For Zr2HfTiO8 (I-42m), we look for the strain along [001] under uniaxial stress that gives a volume per atom of 11.005 Å³, accepting a deviation of 0.010 Å³. The runs are done with UPET at the PET-MAD-S 1.6 level. Each run must use one of the settings -1.6, -0.8, 0, +0.8 and +1.6 %. Other settings are not available.

The starting point is +0.8 %, with a result of 11.064 Å³. Known from physics: stretching a crystal usually gives it more volume. With the current value too high, the search moves to -0.8 % and obtains 10.946 Å³. A straight line through the last two runs reaches the target at about 0.00 %. The nearest available setting is 0 %, which gives 11.000 Å³. With this, the target of 11.005 Å³ is met within the tolerance, and the search stops.

All of the runs discussed so far are gathered below, in the order in which they were made.

| strain (%) | volume per atom (Å³) |
|---|---|
| 0.8 | 11.064 |
| -0.8 | 10.946 |
| 0 | 11.000 |